# Searching crystals of space group P6_3/mmc for a wanted elastic constant C13

Here we search among crystals. There are 9 crystals of space group P6_3/mmc to choose from. We want an elastic constant C13 of 31.62 GPa (within 3.00 GPa). Each calculation uses the unnamed code with PBE and covers one candidate. Before we start, here is the volume per atom of each candidate, taken from earlier calculations.

```json
[
  {"candidate": "GaCuO2", "volume per atom (Å³)": 11.37},
  {"candidate": "AlW3C2", "volume per atom (Å³)": 12.60},
  {"candidate": "La2Pb", "volume per atom (Å³)": 33.33},
  {"candidate": "AlCuO2", "volume per atom (Å³)": 10.25},
  {"candidate": "ScZn4InO7", "volume per atom (Å³)": 12.78},
  {"candidate": "CuInS2", "volume per atom (Å³)": 23.59},
  {"candidate": "CuScO2", "volume per atom (Å³)": 13.02},
  {"candidate": "CsNiCl3", "volume per atom (Å³)": 28.23},
  {"candidate": "InCuO2", "volume per atom (Å³)": 14.23}
]
```

We can use a trend seen in crystals of space group P6_3/mmc. Those with a larger volume per atom mostly have a lower elastic constant C13.

1. We begin with ScZn4InO7. Its calculated elastic constant C13 is 81.76 GPa.
2. Since the value exceeds the target, the next candidate should have a larger volume per atom. This is CuInS2, at 23.59 Å³, which yields 44.53 GPa.
3. A linear estimate from the last two results points to a volume per atom near 27.34 Å³. The closest remaining candidate is CsNiCl3, with 28.23 Å³. Its result is 5.91 GPa.

After three runs, the search stops here. The results so far and the search rule point to a volume per atom between 23.59 Å³ and 28.23 Å³. None of the untried candidates has a value in that range. The closest result was that of CuInS2, at 44.53 GPa.